Adjusting share of Sn replaced by Ge to bring MgSn3O4 (single layer) to a target maximum zone-centre vibration frequency

I search for the share of Sn replaced by Ge that gives MgSn3O4 (single layer) a maximum zone-centre vibration frequency of 611.9 cm⁻¹ (tolerance 5.0 cm⁻¹), calculating with PBEsol in GPAW. My calculations are restricted to 0, 33.3, 66.7 and 100 %, so the answer has to come from those runs.

Starting point: 0 %, giving 593.5 cm⁻¹. With the first run at an end of the range and its value too low, only settings on one side remain. I tried 66.7 % and got 621.4 cm⁻¹. From a straight line through the last two runs the target should lie at about 44 %. At 33.3 %, the closest I can use, I get 595.8 cm⁻¹. Search finished with no setting inside the tolerance. 33.3 % and 66.7 % sit next to each other and their results enclose 611.9 cm⁻¹. The better of the two is 66.7 %, giving 621.4 cm⁻¹. A straight line through both results crosses 611.9 cm⁻¹ at about 54 %.